For HfH2 (I4/mmm), we search for the biaxial strain in the (001) plane that yields a volume per atom of 8.527 Å³ within 0.010 Å³, running r2SCAN calculations in the unnamed code. Only the settings -1.6, -0.8, 0, +0.8 and +1.6 % enter the calculations, so the answer must come from among them.

At 0 %, the first calculation yields 8.615 Å³.

The search now has a value that is too high. Because stretching a crystal usually gives it more volume, it turns to -1.6 %, and this run produces 8.528 Å³.

This meets the target of 8.527 Å³ within the tolerance, so no further runs are needed.